At which biaxial strain in the (0001) plane does the in-plane stress of WMoSiC (P3m1) come to -5.05 GPa, within 1.00 GPa? Calculations with PBEsol in Quantum ESPRESSO 7.5 are used to answer this. Calculations are available only at the following settings: -2, -1, +1 and +2 %.

Starting at +2 %, the result is 9.07 GPa. Because more stretching needs more tensile stress, a value that is too high points the search towards +1 %, where the result is 4.79 GPa. A linear estimate based on the last two runs gives about -1.3 %. Taking the nearest available setting, -1 %, the result is -5.35 GPa. That is close enough to -5.05 GPa, and no further runs are made. In total three runs were needed.